The goal is a band gap of 2.127 eV for Ba2ZrTiO6 (P4/mmm), give or take 0.007 eV. The question is what strain along [010] under uniaxial stress gets there. We use PW91 calculations in SIESTA to find out. The crystal structures were relaxed beforehand with a different method, PBEsol. Runs were possible at a fixed set of settings only. These were 0, +1, +2 and +3 %.

We start at 0 %. The result is 2.260 eV. A value that is too high at an end of the range leaves just one direction to go. So the search moves to +1 %. This run gives 2.215 eV.

A straight line through the last two runs hits the target at about +3.0 %. The nearest available setting is +3 %. It gives 2.125 eV. This is close enough to the target of 2.127 eV. The search stops after three runs.